We want the pressure at which Rb2S (antifluorite) has a minimum optical phonon frequency of 102.76 cm⁻¹, to within 1.00 cm⁻¹. The runs use PBEsol in GPAW 26.7.0. The available settings are 0, 2, 4 and 6 GPa. There are no runs at any other setting.

The first calculation, at 0 GPa, yields 82.85 cm⁻¹. We started at one end of the settings and landed too low. So the search continues on the only side left, with 2 GPa, giving 93.87 cm⁻¹. A linear estimate from the last two runs gives about 3.6 GPa. The closest available setting is 4 GPa, and it gives 102.64 cm⁻¹. That meets the target of 102.76 cm⁻¹ within the tolerance, which ends the search.